Find the pressure at which BaClF (P4/nmm) has a lattice parameter a of 4.2992 Å, within 0.0060 Å. The runs use PBEsol in VASP 6.6.1. The search is restricted to 0, 1.5, 3 and 4.5 GPa, since no other settings can be run.

The first run, at 4.5 GPa, gives 4.2277 Å.

The value is too low. We know that pressure usually shortens the lattice parameters, so 1.5 GPa is the setting to try, and it yields 4.2984 Å. Within tolerance at 1.5 GPa, with 4.2984 Å. Total: two runs.